A search among crystals of space group R3m for a wanted value of minimum direct gap

To find a minimum direct gap of 0.70 eV, within 0.09 eV, among 11 crystals of space group R3m, I ran r2SCAN calculations in VASP 6.6.1 for one candidate after another. The crystal structures had been relaxed with PBEsol before these calculations.

Each candidate's mean atomic mass, which was available beforehand, is given below.

```
candidate   mean atomic mass (u)
Al4AsP3                     34.5
Ga5As3P2                    63.5
Zn5TeS4                     58.3
Ga4AsP3                     55.8
Ga4InAsP4                   59.3
Cd4PbTe4Se                 124.6
ZnS                         48.7
AlIn4Sb5                   109.5
In4AsP3                     78.4
ScBN2                       20.9
Al4As3P                     45.5
```

The choice of the next candidate is guided by earlier results for crystals of space group R3m, in which a higher mean atomic mass mostly coincided with a smaller minimum direct gap. For the first candidate, Ga5As3P2, the minimum direct gap comes out as 1.36 eV. The value is too high. Moving to a higher mean atomic mass, the next candidate was In4AsP3, with 78.4 u, and it gave 0.74 eV. This crystal is accordingly the one that was being looked for, and no further candidates need to be examined.